## Transverse strain of AuPdSn2 (P-3m1) as a function of strain along [0001] under uniaxial stress

The task is to find the strain along [0001] under uniaxial stress at which the transverse strain of AuPdSn2 (P-3m1) reaches 0.28 %, within 0.05 %. PBE calculations in Quantum ESPRESSO 7.5 provide the answer. The available runs cover -1.5, -0.75, +0.75 and +1.5 % and no settings in between.

We start at -1.5 % and obtain 0.53 %. The current result is too high, and a crystal that is stretched in one direction usually shrinks across it. The search therefore tries -0.75 % next and obtains 0.26 %. That meets the target of 0.28 % within the tolerance, and the search stops.